The aim here is to find the pressure that gives MgF2 (rutile) a mean nearest-neighbour distance of 1.99 Å within 0.01 Å. All calculations were done with PBEsol in Quantum ESPRESSO 7.5. Only 0, 2, 4 and 6 GPa can be used as settings.

The first run, at 6 GPa, gives 1.94 Å. The value so far is too low. Since pressure usually brings the atoms closer together, I moved to 2 GPa, which gave 1.97 Å. A linear estimate from the last two points gives about -0.7 GPa, so I chose the nearest available setting, 0 GPa. This yields 1.99 Å. That is close enough to the target of 1.99 Å, and no further runs were needed.

All runs discussed above are listed in the table that follows, from first to last.

| pressure (GPa) | mean nearest-neighbour distance (Å) |
|---|---|
| 6 | 1.94 |
| 2 | 1.97 |
| 0 | 1.99 |